Which of the crystals of space group Imm2 has the mean nearest-neighbour distance we want

Calculations with Stillinger-Weber in LAMMPS 22 Jul 2025, made one candidate at a time, are used to find which of 11 crystals of space group Imm2 reaches a mean nearest-neighbour distance of 2.5515 Å, within 0.0090 Å. The candidates and their known values of mean atomic mass are these:

| candidate | mean atomic mass (u) |
|---|---|
| Zn2Hg3Te4Se | 132 |
| CdHg2Se2S | 117 |
| Cd5TeSe4 | 101 |
| Zn3Hg2SeS4 | 80 |
| Zn7SeS6 | 52 |
| Hg3Se2S | 132 |
| Cd2HgSeS2 | 95 |
| ZnCd2S3 | 64 |
| ZnCd2Se3 | 88 |
| ZnCd2Te3 | 112 |
| Hg3SeS2 | 124 |

Looking at earlier results for crystals of space group Imm2, a higher mean atomic mass generally comes with a larger mean nearest-neighbour distance. This trend, limited to crystals of space group Imm2, shapes the search. The first candidate is Zn3Hg2SeS4, with a mean nearest-neighbour distance of 2.4059 Å. Too low, so we turn to a higher mean atomic mass, choosing CdHg2Se2S (117 u), which gives 2.5685 Å. A straight line through the last two results puts the target at a mean atomic mass of about 113 u. The nearest of the remaining candidates is ZnCd2Te3, at 112 u, and it gives 2.7014 Å. The result for ZnCd2Te3 is further from the target than before, against the rule of thumb, which means the mean atomic mass does not tell the whole story. The search goes on regardless. Since the value is above the target, a crystal with a lower mean atomic mass comes next. ZnCd2Se3, whose mean atomic mass is 88 u, yields 2.5165 Å. From the last two results, the linear estimate is a mean atomic mass of about 93 u. Cd2HgSeS2 comes nearest among those not yet tried, with 95 u, and gives 2.5461 Å. That settles it: this is the crystal that meets the target of 2.5515 Å.